Calculations with SIESTA at the LDA level were used to find the biaxial strain in the (110) plane for which the minimum direct gap of Mg2GeO4 (spinel) lies within 0.01 eV of 3.17 eV. Only a fixed set of settings could be run, namely -1, 0, +1 and +2 %.

A first run at +2 % resulted in 2.81 eV. At the extreme setting used first, the result came out too low. This left settings on one side only, and the following run, at +1 %, gave 3.00 eV. A straight line through the last two runs reaches the target at about +0.1 %. The nearest available setting is 0 %, and it gave 3.17 eV. Since this value lies within the tolerance, no further runs were needed, and the search took three runs in total.

The complete sequence of runs is given below.

| strain (%) | minimum direct gap (eV) |
|---|---|
| 2 | 2.81 |
| 1 | 3.00 |
| 0 | 3.17 |